The maximum zone-centre phonon frequency without LO shift as a search criterion across crystals of space group P3m1

The goal is a maximum zone-centre phonon frequency without LO shift of 216.6 cm⁻¹, within 20.0 cm⁻¹. We test 9 crystals of space group P3m1 one by one, using MACE-MPA-0 in MACE 0.3.16. The volume per atom of the candidates, from earlier calculations, is listed below.

| candidate | volume per atom (Å³) |
|---|---|
| Mg2ZnS3 | 22.206 |
| YCuTeO | 21.432 |
| InAgSe2 | 29.288 |
| LaYO3 | 15.284 |
| HgPbS2 | 31.657 |
| Al2GaP2N | 17.022 |
| YAlAsN | 20.689 |
| In2BN3 | 12.538 |
| In3AsP2 | 27.628 |

The choice follows a trend from earlier results for crystals of space group P3m1: where the volume per atom is larger, the maximum zone-centre phonon frequency without LO shift is mostly lower.

We start with In3AsP2. It gives 321.8 cm⁻¹. Too high, so a crystal with a larger volume per atom is tried: InAgSe2, at 29.288 Å³, which gives 203.4 cm⁻¹. It meets the target within the tolerance. The search ends after two runs.